The question was which of 12 crystals that contain oxygen reaches a volume per atom of 12.693 Å³ within 0.100 Å³, and we answered it by calculating one candidate at a time with r2SCAN in VASP.

We already had the mean atomic mass of each candidate, listed here.

| candidate | mean atomic mass (u) |
|---|---|
| LiNbO3 (R-3) | 29.6 |
| LiAg3O2 (Pn-3m) | 60.4 |
| BaSnO3 (cubic perovskite) | 60.8 |
| ZrNb2GeO8 (I-42m) | 39.8 |
| Ba2LaNbCu2O8 (P4/mmm) | 54.4 |
| ReWO6 (P4/mmm) | 58.3 |
| MgZnCu2O4 (Pmmm) | 35.1 |
| IrRuW2O8 (Cmm2) | 65.7 |
| GeSn3O8 (Pmmm) | 46.4 |
| Zr2InAgO6 (I-42m) | 50.1 |
| KHf2AsO6 (Amm2) | 56.7 |
| Zr2HfNbO8 (Cm) | 48.5 |

The choice is guided by earlier results for crystals that contain oxygen, in which a higher mean atomic mass mostly came with a larger volume per atom.

1. A first calculation for LiAg3O2 yields a volume per atom of 14.433 Å³.
2. Since the result is too high, we chose Zr2HfNbO8, whose mean atomic mass is lower at 48.5 u, and obtained 13.949 Å³.
3. This is too high, so we turned to a crystal with a lower mean atomic mass: ZrNb2GeO8, whose mean atomic mass is 39.8 u, gives 10.596 Å³.
4. A linear estimate from the last two results points to a mean atomic mass of about 45.2 u. Among those left, GeSn3O8 (46.4 u) is closest, with a result of 11.474 Å³.

Taken together, the results so far and the rule guiding the search place the wanted crystal at a mean atomic mass between 46.4 u and 48.5 u, but none of the remaining untried candidates falls in that range. The closest result was that of GeSn3O8, at 11.474 Å³, so the search ends here after four runs without a match.